Search over share of In replaced by Ga for InSe (I4/mcm), target mean nearest-neighbour distance 2.802 Å within 0.006 Å, using PBEsol in GPAW. Runs are possible only at 0, 25, 50, 87.5 and 100 %.

Run 1, at 25 %, gives 2.785 Å.

The value is below target. One run does not show which way to go, so 0 % is tried next, giving 2.801 Å.

This lies within tolerance. No further runs are needed.